To find the biaxial strain in the (001) plane for which the volume per atom of MnFeNi3Pd3 (P-4m2) equals 13.12 Å³ within 0.02 Å³, we run a series of PET-OMat-S calculations in UPET 0.3.1. The choice is restricted to the settings -2, -1, 0, +1 and +2 %, since runs are possible at these values only.

Our first run is at −2 % and gives 12.87 Å³.

So far the value is too low. Since stretching a crystal usually gives it more volume, the next run moves to the side that this points to, with 0 %, and gives 13.11 Å³. That is within the tolerance, so the search stops here.